There are 10 crystals that contain hafnium to choose from, and the one wanted has a formation energy of −2.7068 eV/atom, to within 0.0700 eV/atom. Its formation energy is found by calculations with LAK in VASP 6.6.1, done for one candidate after another.

The following table gives the mean atomic mass of all candidates, which is known beforehand.

| candidate | structure | mean atomic mass (u) |
|---|---|---|
| HfW2MoSi5 | Cm | 86.95 |
| NaLaHfTiO6 | F-43m | 48.43 |
| HfTiSi2O8 | Immm | 34.21 |
| HfGeO4 | R-3m | 52.52 |
| ZrHfN2 | P-6m2 | 74.43 |
| HfSiGeSnO8 | Imm2 | 43.83 |
| HfSnO4 | I4_1/amd | 60.20 |
| HfTiSn2O6 | Amm2 | 55.98 |
| KLaHfTiO6 | F-43m | 50.04 |
| ZrHfPb2O6 | P4/mmm | 78.01 |

For crystals that contain hafnium, previous calculations suggest that a higher mean atomic mass usually goes together with a higher formation energy. The search made use of this trend.

1. The search starts with KLaHfTiO6, which gives −3.4973 eV/atom.
2. Since the result is below the target, a crystal with a higher mean atomic mass is chosen next. This is HfSnO4, whose mean atomic mass is 60.20 u, and it gives −2.7181 eV/atom.

With this value inside the tolerance, this crystal is the one that was looked for.